Our goal was an ionisation energy of 4.7 eV, within 0.1 eV, for Al2SbP (R3m). The question was which thickness of a film with (11-20) faces gave this, and we found out by calculation with PBE in Quantum ESPRESSO 7.5. We restricted ourselves to 4.1, 8.3, 12.4 and 16.6 Å, because no calculations could be carried out at any other setting.

We started at 8.3 Å and got 5.1 eV. The value was above the target, but a single run did not show the direction to move in. We tried 12.4 Å next and got 4.9 eV. That step was in the right direction but too short, so we continued to 16.6 Å. It gave 4.7 eV. This was within the tolerance, so the search stopped here.